Which of 11 crystals that contain indium has a transverse speed of sound of 1.584 km/s, within 0.050 km/s? We calculate the transverse speed of sound for one candidate at a time, with SevenNet-l3i5 in SevenNet 0.13.0.

Earlier calculations have already provided the mean nearest-neighbour distance of every candidate:

```json
[
  {"candidate": "Al2GaInTe3Se (Immm)", "mean nearest-neighbour distance (Å)": 2.848},
  {"candidate": "Ga6InSb5P2 (R3m)", "mean nearest-neighbour distance (Å)": 2.562},
  {"candidate": "InCoO3 (cubic perovskite)", "mean nearest-neighbour distance (Å)": 2.009},
  {"candidate": "Al2Ga3InP6 (Pm)", "mean nearest-neighbour distance (Å)": 2.393},
  {"candidate": "InPt3 (Cu3Au type)", "mean nearest-neighbour distance (Å)": 2.867},
  {"candidate": "GaIn3Sb2As2 (R3m)", "mean nearest-neighbour distance (Å)": 2.689},
  {"candidate": "In3AsN2 (P3m1)", "mean nearest-neighbour distance (Å)": 2.266},
  {"candidate": "AlInTe2 (R-3m)", "mean nearest-neighbour distance (Å)": 2.986},
  {"candidate": "In2SbP (P3m1)", "mean nearest-neighbour distance (Å)": 2.668},
  {"candidate": "Na4InBH8Cl2O8 (P-4m2)", "mean nearest-neighbour distance (Å)": 1.390},
  {"candidate": "Ga4InAs5 (I-4m2)", "mean nearest-neighbour distance (Å)": 2.517}
]
```

Among crystals that contain indium, a larger mean nearest-neighbour distance has mostly gone with a lower transverse speed of sound in earlier results, and the choice follows this.

Starting with GaIn3Sb2As2, we obtain a transverse speed of sound of 1.768 km/s. This is too high, so next is a crystal with a larger mean nearest-neighbour distance: Al2GaInTe3Se, with 2.848 Å. It gives 2.123 km/s. Al2GaInTe3Se goes against the expected trend and lands further from the target, so more than mean nearest-neighbour distance matters here. The search continues. Since the value is too high, we pick AlInTe2, whose mean nearest-neighbour distance is larger at 2.986 Å. The result is 1.561 km/s. That matches the target of 1.584 km/s, so this crystal is the one sought. The search ends after three runs.